### Locating the biaxial strain in the (0001) plane at which GaInP2 (P3m1) attains a target mean nearest-neighbour distance

Calculations with PET-MAD-S 1.6, performed in UPET, are used to determine the biaxial strain in the (0001) plane at which the mean nearest-neighbour distance of GaInP2 (P3m1) equals 2.4229 Å to within 0.0020 Å. Within this study, a crystal can be evaluated at -2.4, -1.2, 0, +1.2 and +2.4 % only.

A first calculation is made at 0 % and returns 2.4118 Å. So far the value is too low. It is known that stretching a crystal usually moves its atoms apart. The search therefore moves to +2.4 %, and the result is 2.4341 Å. A linear estimate from the last two runs places the target near +1.2 %. The closest setting available is +1.2 %, which yields 2.4229 Å. This is within the tolerance around the target, and no further runs are needed. The search required three runs in total.